Which of the crystals that contain oxygen comes closest to the wanted band gap

This search runs through 14 crystals that contain oxygen to find a band gap of 1.49 eV, allowing 0.20 eV. Calculations with r2SCAN in the unnamed code are done for one crystal at a time.

Earlier calculations provide the following formation energy for the candidates.

| candidate | formation energy (eV/atom) |
|---|---|
| Mo2O3 (R-3c) | −1.874 |
| Bi4S3O3 (P2/m) | −0.585 |
| GdScO3 (Pnma) | −3.808 |
| K2TaNbO6 (I4mm) | −2.849 |
| BaSrCa2Ti4O12 (I4/mmm) | −3.405 |
| Ba2CuAgO3 (Cm) | −1.740 |
| AlInCu2O5 (P6_3/mmc) | −1.606 |
| W2CO (Cc) | −0.322 |
| Co2As2O7 (C2/m) | −1.274 |
| CaSO4 (Cmcm) | −2.399 |
| Ba2MoO4 (I4/mmm) | −2.673 |
| YSc2InO6 (R3) | −3.314 |
| ThO2 (rutile) | −3.970 |
| TaAlO4 (P1) | −3.091 |

Earlier results for crystals that contain oxygen show that those with a higher formation energy mostly have a smaller band gap. This guides the choice.

1. For the first candidate, K2TaNbO6, the calculated band gap is 2.27 eV.
2. The result exceeds the target. The next candidate should have a higher formation energy, and CaSO4, at −2.399 eV/atom, is chosen. It yields 6.92 eV.
3. CaSO4 does not follow the expected trend, since its result lies further from the target. The formation energy is not the only influence. The search is continued. To bring the value down, a candidate with a higher formation energy is taken: W2CO, at −0.322 eV/atom. The result is 0.00 eV.
4. The last two results, taken on a straight line, point to a formation energy near −0.769 eV/atom. The next candidate is therefore Bi4S3O3, at −0.585 eV/atom, which gives 0.78 eV.
5. The result falls short of the target. The next candidate should have a lower formation energy, and Co2As2O7, at −1.274 eV/atom, is chosen. It yields 1.46 eV.

This is the crystal sought. The search ends after five runs.